At which pressure does the band gap of GaAl3N4 (P-43m) come to 5.736 eV, within 0.030 eV? Calculations with GLLB-SC in GPAW 26.7.0 are used to answer this. Structures used here come from an earlier relaxation with r2SCAN. Runs are possible at 0, 5, 10 and 20 GPa only, so the answer has to be one of these settings.

Starting at 0 GPa, the calculation gives 5.481 eV. With the first setting already at the limit of the range and its result too low, every remaining candidate lies on one side. Next in line is 10 GPa, with a result of 5.937 eV. Drawing a straight line through the last two results puts the target at about 5.6 GPa. Of the available settings, 5 GPa is nearest, and it gives 5.721 eV. That result lies close enough to 5.736 eV, so no further run is needed.